The objective is to find, among 9 crystals that contain boron, a crystal whose minimum direct gap is 1.049 eV within 0.200 eV. Each candidate is calculated separately with PBE in VASP.

For each candidate, the mean nearest-neighbour distance is already known from previous calculations and is listed below.

| candidate | mean nearest-neighbour distance (Å) |
|---|---|
| KBe2BH2O3 (R32) | 1.57 |
| B4SbAsP2 (Cm) | 2.01 |
| Ta3B3N8 (Pm) | 1.70 |
| LuB3O6 (C2) | 1.46 |
| Ga3BSb4N8 (Pm) | 1.90 |
| Al6GaBN8 (P-42m) | 1.82 |
| ScBN2 (R3m) | 1.71 |
| Al2GaBP4 (P3m1) | 2.23 |
| B4SbAs2P (P-42m) | 2.06 |

Among crystals that contain boron, a larger mean nearest-neighbour distance has in earlier results mostly gone with a smaller minimum direct gap. The choice of candidates is guided accordingly. The first candidate is Al2GaBP4, whose minimum direct gap comes out as 0.735 eV. The result lies below the target, so B4SbAs2P is taken next because of its smaller mean nearest-neighbour distance of 2.06 Å. It gives 0.964 eV. This crystal meets the target of 1.049 eV within the tolerance and is the one sought.